Finding the strain along [11-20] under uniaxial stress at which GaInSb2 (P3m1) reaches a target density

At which strain along [11-20] under uniaxial stress does the density of GaInSb2 (P3m1) come to 5.494 g/cm³, within 0.005 g/cm³? This was determined from MACE-MPA-0 calculations in MACE 0.3.16. Within this study, runs can be made at -3.6, -2.4, -1.2 and 0 % and at no other setting.

The first run, at 0 %, gives 5.400 g/cm³. At this stage the result was too low. It is known that stretching a crystal usually lowers its density, so -1.2 % was chosen next, giving 5.428 g/cm³. From a straight line through the two most recent points, the target lies at roughly -4.0 %. At -3.6 %, the closest setting available, we obtain 5.491 g/cm³. The result agrees with the target of 5.494 g/cm³ within the tolerance, so the search stopped here.